Task: find which of 10 crystals that contain tin has a minimum direct gap of 2.56 eV, within 0.07 eV. The minimum direct gap is calculated for one candidate at a time with PBEsol in Quantum ESPRESSO.

The following table gives the mean atomic mass of every candidate, known in advance.

```
candidate   structure  mean atomic mass (u)
ZrTiSn2O6       Fm-3m                  47.3
CdSnS2          P-4m2                  73.8
HfSnPb2O6        I4/m                  80.8
SnO2               C2                  50.2
Ca2TiSnO6      P4/mmm                  34.3
ZnSnO3            R3c                  46.4
BaSn3Pb2O9     P4/mmm                  70.1
SnSiO4          P-6m2                  35.1
Sn3N4           I-43d                  58.9
Ge2SnO6          C222                  40.0
```

Earlier results for crystals that contain tin indicate that those with a higher mean atomic mass mostly have a smaller minimum direct gap, and the search uses this. The first candidate is SnO2, with a minimum direct gap of 2.39 eV. The result lies below the target, so the search moves to a lower mean atomic mass. ZrTiSn2O6, at 47.3 u, gives 1.71 eV. The step to ZrTiSn2O6 led away from the target, which shows that mean atomic mass is only a rough guide. The search proceeds. Next, with a lower mean atomic mass: SnSiO4 (35.1 u), giving 2.78 eV. The last two results give a linear estimate of about 37.6 u for the mean atomic mass, so Ge2SnO6, at 40.0 u, is next. It gives 2.57 eV. The crystal therefore meets the target 2.56 eV, which completes the search.